The target was a distance to the site's neighbours of 3.1508 Å for Al6Ag (C2/m), within 0.0200 Å, reached by varying the share of Al replaced by Pb. The calculations used PBEsol in VASP. Runs were possible only at 0, 4.17, 8.33 and 16.67 %.

At 0 %, the first run gave 2.8486 Å. Run 1, at the end of the range, fell short of the target. The search therefore continued on the one remaining side with 4.17 %, which gave 3.0097 Å. A straight line through the two latest runs gave about 7.8 % for the target, so the next run was at 8.33 %, the closest available. It gave 3.1053 Å. Since the last step had not gone far enough, the search continued to 16.67 %, which gave 3.1913 Å. No setting met the tolerance. The target of 3.1508 Å lay between the results for 8.33 % and 16.67 %, two neighbouring settings, but neither result came within the tolerance. The closest was 16.67 %, at 3.1913 Å. A linear interpolation between the two results reached the target at about 12.7 %.